We are given 8 films that contain cobalt. We look for one whose density of states near the Fermi level equals 0.823 states/eV per atom to within 0.030 states/eV per atom. Each candidate is calculated separately with PBE in VASP. Earlier calculations provide one number per candidate, the mean nearest-neighbour distance. The table shows them.

```
candidate        crystal structure                     film  mean nearest-neighbour distance (Å)
Co2Ir(11-20)             CdI2 type                    6.6 Å                               2.4218
CoIrSiGe(100)                 P2_1                    9.3 Å                               2.3348
CoCuSi2(100)                Pmn2_1                    6.8 Å                               2.2638
Co5Ni2(111)                      –  14 Å, Ni at the surface                               2.4720
FeCoB(110)                    Fmmm                    3.6 Å                               1.9648
CoAgSi2(010)                Pmn2_1                   13.0 Å                               2.3590
Co3Ir2(001)                   Immm                   12.9 Å                               2.4690
Ti2CoNiSi2(100)             Pmn2_1                    3.7 Å                               2.3332
```

Among films that contain cobalt, a larger mean nearest-neighbour distance mostly goes with a higher density of states near the Fermi level. This is known from earlier results. It helps us choose the next candidate.

The search begins with Co5Ni2(111), which gives 1.247 states/eV per atom.

That value is too high. A smaller mean nearest-neighbour distance should help, so we try CoCuSi2(100) (2.2638 Å). The result is 0.546 states/eV per atom.

We draw a straight line through the last two results. It reaches the target near a mean nearest-neighbour distance of 2.3461 Å. The closest candidate left is CoIrSiGe(100) (2.3348 Å), which gives 0.831 states/eV per atom.

This lies within the tolerance. The search therefore stops at this crystal.